At which strain along [0001] under uniaxial stress does the density of MnFeNi (P3m1) come to 8.898 g/cm³, within 0.006 g/cm³? Calculations with optB88-vdW in VASP answer this. Runs are possible at -2.25, -1.5, -0.75 and 0 % only.

The initial setting is -0.75 %, and the result is 8.941 g/cm³.

The value so far is too high. Since stretching a crystal usually lowers its density, the search moves to 0 %, which gives 8.900 g/cm³. With this result inside the tolerance, the search concludes after two runs.